Search over biaxial strain in the (001) plane for a specified band gap of K3SiF7 (P4/mbm)

We require the biaxial strain in the (001) plane that brings the band gap of K3SiF7 (P4/mbm) to 7.282 eV (tolerance 0.007 eV). Runs were made with GPAW 26.7.0 at the r2SCAN level. For this study, calculations are possible at -2.25, -1.5, -0.75 and 0 % and at no other setting.

The initial run was made at 0 % and gave 7.179 eV. Starting from an extreme setting produced a value that is too low, so every remaining candidate lies on the opposite side. Running -0.75 % next yields 7.229 eV. A straight line through the last two runs suggests -1.55 %. The nearest setting that can be used is -1.5 %, giving 7.279 eV. This meets the target of 7.282 eV within tolerance. The search is complete after three runs.